Suppose we need the density of GaIn2As3 (I-4m2) to be 5.58 g/cm³, to within 0.02 g/cm³. At which biaxial strain in the (001) plane does that happen? Calculations with PBEsol in GPAW 26.7.0 can tell us. For this question, the allowed settings are -3, -1.5, 0, +1.5 and +3 %. A run at any other setting is not possible.

Starting at 0 %, the result is 5.51 g/cm³. So far the value is too low. Since stretching a crystal usually lowers its density, the next setting should lie on the side this points to, so we try −1.5 %. It gives 5.59 g/cm³. Here the result matches the target of 5.58 g/cm³ within the tolerance, and the search ends.